### The longitudinal speed of sound of crystals of four elements: a search for a target value

Out of 14 crystals of four elements, we look for a crystal whose longitudinal speed of sound comes to 3.7 km/s, allowing 0.2 km/s. Its longitudinal speed of sound is computed candidate by candidate with PET-OMat-S in UPET. Each candidate's volume per atom is available from earlier calculations, and the table that follows sets these values side by side.

| candidate | structure | volume per atom (Å³) |
|---|---|---|
| Y2Sc2InN5 | Cm | 13.2 |
| MgZn5Te3Se3 | P3m1 | 27.2 |
| AlGa2B3N6 | Cm | 8.6 |
| GeSnTeSe | R3m | 28.5 |
| Al2Ga2SbAs3 | Cm | 25.1 |
| TiTaNb2O8 | Cm | 13.6 |
| HfTiCuAs3 | Pmm2 | 17.3 |
| BaZrInSi2 | Cmmm | 24.8 |
| TaNbCN | Pmma | 11.0 |
| Ta2Nb2CN3 | P4/mmm | 11.0 |
| LaFeRu2O6 | R3 | 11.9 |
| In2B2AsP3 | Pm | 18.6 |
| Ti4AlSiC2 | P-6m2 | 13.5 |
| BaHfAl2O6 | R3 | 11.5 |

Earlier results for crystals of four elements show that those with a larger volume per atom mostly have a lower longitudinal speed of sound. This trend guides the choice of which candidate to try next.

The search begins with LaFeRu2O6, which yields 5.8 km/s.

That result is too high, so a crystal with a larger volume per atom comes next: In2B2AsP3, whose volume per atom is 18.6 Å³. It gives 4.6 km/s.

Drawing a straight line through the two latest results, we expect the target near a volume per atom of 23.6 Å³. The closest remaining candidate is BaZrInSi2 (24.8 Å³), which yields 3.7 km/s.

Because this result meets the target of 3.7 km/s within the tolerance, this crystal is the one the search was after.